### Screening films that contain sodium by surface energy

This section describes a search over 11 films that contain sodium. The target is a surface energy of 0.750 J/m², with a tolerance of 0.060 J/m², and each surface energy is computed with r2SCAN in the unnamed code, one candidate at a time.

Earlier calculations provide the mean nearest-neighbour distance of every candidate, as summarized in the following table.

| candidate | crystal structure | film | mean nearest-neighbour distance (Å) |
|---|---|---|---|
| ThNa2F6(10-10) | P-62m | 10.4 Å | 2.2571 |
| NaCrSe2(11-20) | R-3m | 7.4 Å | 2.5686 |
| KNa2SbS4(001) | I-42m | 7.8 Å | 2.5845 |
| Na3BiO4(100) | I-42m | 7.9 Å | 2.0796 |
| NaMgF3(001) | Pnma | 5.4 Å | 1.9894 |
| NaAlO2(11-20) | R-3m | 8.6 Å | 1.9573 |
| Th3Na(111) | Cu3Au type | 14.3 Å | 3.4363 |
| Na4MgTe2Cl2(100) | I4/mmm | 5.9 Å | 2.7462 |
| NaNbO3(11-20) | R3c | 8.2 Å | 1.9412 |
| NaCoO2(11-20) | R-3m | 10.1 Å | 1.9823 |
| NaCrS2(11-20) | R-3m | 7.1 Å | 2.4363 |

In films that contain sodium, as earlier results show, the surface energy mostly decreases as the mean nearest-neighbour distance becomes larger. This served as our guide in the search.

1. The first candidate is NaCoO2(11-20), and its surface energy comes out as 2.059 J/m².
2. The result is above the target. We therefore pick Na4MgTe2Cl2(100), whose mean nearest-neighbour distance is larger at 2.7462 Å, and obtain 0.122 J/m².
3. A straight-line estimate through the latest two results gives a mean nearest-neighbour distance of about 2.4985 Å. Of the candidates not yet calculated, NaCrS2(11-20) lies nearest, at 2.4363 Å, and yields 0.919 J/m².
4. A linear estimate from the last two results gives a mean nearest-neighbour distance of about 2.5020 Å. The closest remaining candidate is NaCrSe2(11-20), at 2.5686 Å. It gives 0.754 J/m².

That matches the target of 0.750 J/m², and the search stops after four runs.